The strain along [1-100] under uniaxial stress at which MgZnO2 (R-3m) reaches a target volume per atom

The aim is to find the strain along [1-100] under uniaxial stress that brings the volume per atom of MgZnO2 (R-3m) to 9.47 Å³ within 0.01 Å³. We calculate this with PBEsol in VASP. We compute this quantity only at -1.6, -0.8, 0, +0.8 and +1.6 %.

The search begins at 0 %, which yields 9.54 Å³.

The value so far is too high. Since stretching a crystal usually gives it more volume, the next run uses −1.6 %, which gives 9.47 Å³. This result lies within the tolerance, and the search ends.